# Biaxial strain in the (001) plane and the volume per atom of CoNi2Si6 (Immm)

This entry tracks a search over biaxial strain in the (001) plane for CoNi2Si6 (Immm). The target is a volume per atom of 12.28 Å³ within 0.02 Å³, and each run uses LDA in VASP. Of all possible settings, only -2.4, -1.6, -0.8 and 0 % can be used in a run.

The search starts at 0 %, which gives 12.51 Å³. With the value too high and the fact that stretching a crystal usually gives it more volume, -0.8 % is the next setting to run. It yields 12.39 Å³.

Fitting a straight line to the last pair of runs points to about -1.53 %. At -1.6 %, the nearest setting on offer, the result is 12.27 Å³. That is within tolerance, so the search stops here.